The maximum instantaneous d-shell moment of 12 crystals of two elements is computed candidate by candidate at the PBEsol+DMFT level in w2dynamics 1.1.5 on the bands of Quantum ESPRESSO 7.5 until a value of 1.659 μB within 0.060 μB is obtained. The crystal structures had been relaxed beforehand with r2SCAN. DMFT describes the paramagnet at 600 K.

For each candidate, the maximum lasting d-shell moment obtained in earlier calculations is summarised in the table below.

```
candidate,max. lasting moment of a d shell (μB)
TiGe2 (P6_222),0.1
AuPd3 (Cmmm),0.1
TaCo3 (Cu3Au type),0.2
CrNi4 (I4/m),0.9
Co2C (Pnnm),0.2
Al5Ni (I4/mcm),0.0
TiCu7 (P-6m2),0.5
VPt (CsCl type),1.7
ScTi (Pmma),0.3
TiS2 (P4_2/mnm),0.0
CuPd2 (I4/mmm),0.1
VPt (Pmma),0.5
```

Earlier results for crystals of two elements show that a larger maximum lasting d-shell moment mostly goes with a larger maximum instantaneous d-shell moment, and this trend is used to guide the choice of candidates.

For TaCo3, chosen as the starting candidate, the maximum instantaneous d-shell moment is found to be 1.440 μB. Since this result is too low, a crystal with a larger maximum lasting d-shell moment is selected next: TiCu7, with 0.5 μB, which gives 1.721 μB. A smaller maximum lasting d-shell moment is sought next because the value is too high, and ScTi, with a maximum lasting d-shell moment of 0.3 μB, gives 1.712 μB. With this value, the target of 1.659 μB is reached, and this crystal was taken as the answer after three runs.